We have 13 crystals that contain fluorine and want one whose volume per atom is 11.3 Å³, plus or minus 0.5 Å³. One candidate at a time, we calculate it with PBE in VASP. The mean atomic mass of every candidate is known in advance, so here it is.

```
candidate,structure,mean atomic mass (u)
Zn2BF,Fd-3m,40
LiF2,P3m1,15
CaCdF4,R-3m,38
BiCl4F,F-43m,62
PrAlF,P4/nmm,62
Be2F,P-42_1m,12
Cu3OF3,Pm-3m,38
Sn2F,antifluorite,85
YAl3F7,P-6m2,28
WBr2F2,P-3m1,76
Si2NF2,P6/mmm,22
IrF2,rutile,77
NaF,I4/mmm,21
```

The choice is guided by earlier results for crystals that contain fluorine, in which a higher mean atomic mass mostly came with a larger volume per atom.

The first candidate is YAl3F7, which gives 19.0 Å³. The result is above the target, so we pick a crystal with a lower mean atomic mass, namely LiF2 at 15 u, and get 12.1 Å³. Using a straight line through the two latest results, we'd want a mean atomic mass of about 13 u. Among those left, Be2F is nearest at 12 u, and its result is 11.5 Å³. That is within the tolerance, so this crystal is the one we were looking for, found after three runs.